Finding a given effective hole mass among crystals that contain lithium

The target is an effective hole mass of 1.8 mₑ, within 0.1 mₑ. The candidates are 10 crystals that contain lithium. They are calculated one after the other with LDA in VASP. Structure relaxation was done separately, with PBEsol. The band gap of every candidate has been calculated before. These values appear in the table.

```json
[
  {"candidate": "KNaLi2Te2 (Pccm)", "band gap (eV)": 2.2},
  {"candidate": "KNaLi2Te2 (Pmma)", "band gap (eV)": 1.9},
  {"candidate": "LiNbO3 (R-3c)", "band gap (eV)": 2.5},
  {"candidate": "KLi3Nb4O12 (R3)", "band gap (eV)": 3.0},
  {"candidate": "NaLiTaNbO6 (R3)", "band gap (eV)": 3.1},
  {"candidate": "Li8Te3S (Pm-3m)", "band gap (eV)": 2.2},
  {"candidate": "LiScS2 (R-3m)", "band gap (eV)": 1.3},
  {"candidate": "LiNbCl6 (R-3)", "band gap (eV)": 2.0},
  {"candidate": "Li2TaNbO6 (Amm2)", "band gap (eV)": 3.3},
  {"candidate": "Li4TaNb3O12 (R3)", "band gap (eV)": 3.4}
]
```

For crystals that contain lithium, band gap and effective hole mass mostly rise together in earlier results. A larger band gap thus points to a larger effective hole mass. This rule is limited to crystals that contain lithium.

The first candidate is NaLiTaNbO6. Its effective hole mass comes out at 2.3 mₑ. Above target. We move to a smaller band gap and calculate KLi3Nb4O12, at 3.0 eV. This gives 2.6 mₑ. Contrary to the rule of thumb, KLi3Nb4O12 moved the result away from the target. The band gap does not account for everything. More candidates follow. Since the result is too high, the next choice is LiNbO3, with a smaller band gap of 2.5 eV. The calculation gives 1.8 mₑ. This crystal meets the target. No further candidates are needed.